Runs with PBEsol+D3(BJ) in SIESTA are used to find the pressure at which AlB3N4 (Imm2) reaches a band gap of 2.027 eV. A deviation of up to 0.040 eV is accepted. Before these calculations, all structures were relaxed with r2SCAN+D3(BJ). Calculations are available only at 0, 1, 2 and 4 GPa.

At 0 GPa, the first run gives 2.351 eV. A value that is too high came from the first run. That run used a setting at the end of the range. The remaining candidates all lie on one side. 1 GPa comes next. The result is 2.217 eV. A linear estimate from the last two runs puts the target near 2.4 GPa. The closest setting that can be used is 2 GPa. The run there gives 2.105 eV. The value moved toward the target but did not reach it. A run further on, at 4 GPa, gives 1.921 eV. The search ends without a match. The results for the adjacent settings 2 GPa and 4 GPa bracket the target of 2.027 eV. Both miss the tolerance. The nearer result is 2.105 eV, from 2 GPa. A straight line between them crosses the target at about 2.8 GPa.